This search covers 12 crystals of space group P3m1 and looks for a band gap of 1.29 eV within 0.06 eV, using mBJ as implemented in VASP 6.6.1 for one candidate after another. Before these calculations, all structures had been relaxed with PBE.

We have the mean atomic mass for all candidates in hand. Here it is.

```
candidate   mean atomic mass (u)
Ga2InAs2P                  72.51
AlGaIn2N4                  47.80
HgPbSe2                   141.43
Zn3HgSe4                   89.08
GaAlSb2                    85.06
Zn6Hg2SeS7                 68.55
MgZn7O8                    38.12
AlBPN                      20.69
Al3SbAs2                   58.76
Zn3CdSe4                   78.05
YAlIn2N4                   50.19
CdHgSeS                   106.01
```

To pick candidates we lean on earlier results for crystals of space group P3m1: those with a higher mean atomic mass mostly have a smaller band gap.

Our first calculation is for AlGaIn2N4: 1.54 eV. Too high. The next candidate is Al3SbAs2, with a higher mean atomic mass of 58.76 u, and it gives 1.31 eV. The result lies within the tolerance, so this crystal is the one we wanted.